Calculations with rev-vdW-DF2 in Quantum ESPRESSO, made for one candidate at a time, are used to identify which of 10 crystals of space group R3 has a minimum direct gap of 2.5 eV, within 0.1 eV. For all candidates, the mean atomic mass is known already, as listed here.

| candidate | mean atomic mass (u) |
|---|---|
| MgSi2GeO6 | 24.9 |
| ZrHfPtSe6 | 104.3 |
| SnPb3O6 | 83.6 |
| AlGa2B3N6 | 23.6 |
| CdSiCl6 | 44.1 |
| Ge3SnO6 | 43.3 |
| TiPbCl6 | 58.5 |
| Si3SnO6 | 29.9 |
| MgHf2GeO6 | 55.0 |
| NbSn2BiO6 | 63.5 |

Previous results show a trend within crystals of space group R3: a higher mean atomic mass mostly goes with a smaller minimum direct gap. The search uses this to choose.

As a starting point, SnPb3O6 is calculated, giving a minimum direct gap of 1.8 eV.

A lower mean atomic mass is needed after this low result, and NbSn2BiO6, at 63.5 u, is calculated next, giving 2.5 eV.

The result matches the target of 2.5 eV within the tolerance, so this is the crystal that was looked for.